The exercise asked at which biaxial strain in the (0001) plane the mean nearest-neighbour distance of Te (P3_121) reached 2.9649 Å, within 0.0008 Å. Calculations with PBE+D3 in SIESTA were used to answer it. Only -2.4, -1.6, -0.8 and 0 % were open to calculation, so the answer had to be chosen from among these values.

The first run, at 0 %, gave 2.9531 Å.
With the first run at the end of the available range and its result too low, every remaining candidate lay on one side. We took -1.6 % next and obtained 2.9633 Å.
The last step went the right way but not far enough, so the next run was made further on, at -2.4 %. It gave 2.9674 Å.
The settings -2.4 % and -1.6 % were neighbours, and the target of 2.9649 Å lay between their results. Neither result fell within the tolerance, so the search ended without a match. The closer of the two was -1.6 %, with 2.9633 Å. A straight line between the two results reached the target at about -1.91 %.